At what number of layers does the electron affinity of GeS (Pnma) reach 3.736 eV, within 0.010 eV? Calculations with rev-vdW-DF2 in VASP answer this. Runs are possible only at 1, 2, 3 and 4 layers.

The first run, at 4 layers, gives 3.775 eV. The value from the first run is too high. That run used an extreme setting, so every remaining setting lies on one side. We try 2 layers next and get 3.670 eV. Since the target falls between the values at 2 layers and 4 layers, 3 layers comes next. This gives 3.733 eV. That is within the tolerance, so no further run is needed. Total: three runs.